MgZnO2 (P-4m2) with the share of Mg replaced by Hg varied to match a required density

We wanted to find the share of Mg replaced by Hg at which the density of MgZnO2 (P-4m2) came to 7.240 g/cm³, within 0.200 g/cm³, and answered this with MACE-MPA-0+D3(BJ) calculations in MACE. The available settings were 0, 33.3, 66.7 and 100 %, and no calculations were made between or beyond them.

The first run, at 0 %, gave 4.224 g/cm³. With the first run at the end of the available range and its result too low, every remaining candidate lay on one side. We took 33.3 % next and obtained 5.832 g/cm³. The linear estimate from the last two runs was about 62 %. The closest setting available was 66.7 %, and it gave 7.188 g/cm³. This fell within the tolerance, so the search was complete after three runs.

Each of the runs above appears in the table below, listed in the order of calculation.

```
share replaced (%)  density (g/cm³)
0                             4.224
33.3                          5.832
66.7                          7.188
```